# Finding the biaxial strain in the (100) plane at which Ti2PdPtSi4 (Pm) reaches a target density of states near the Fermi level

At what biaxial strain in the (100) plane is the density of states near the Fermi level of Ti2PdPtSi4 (Pm) 0.459 states/eV per atom, to within 0.007 states/eV per atom? We find out with PBE calculations in VASP. Runs are possible only at -3.6, -2.4, -1.2 and 0 %.

Starting at 0 %, the calculation returns 0.362 states/eV per atom. The first run sits at an end of the available range, and its value is too low. This leaves settings on one side only. The next run uses −1.2 % and gives 0.416 states/eV per atom. A linear estimate places the target at about −2.2 %. Since −2.4 % is the nearest available setting, the next run uses it and gives 0.464 states/eV per atom. The result is close enough to the target of 0.459 states/eV per atom. The search stops here.